At which pressure does the elastic constant C12 of BaF2 (fluorite) reach 81.5 GPa, within 3.0 GPa? Calculations with PBEsol in Quantum ESPRESSO answer this. Calculations can be done at 0, 4, 8 and 12 GPa and at no other setting.

Starting at 0 GPa, the result is 44.9 GPa. A value that is too low at the outermost setting leaves a single direction open. The search therefore continues with 8 GPa and obtains 83.5 GPa. This is within the tolerance, and the search ends.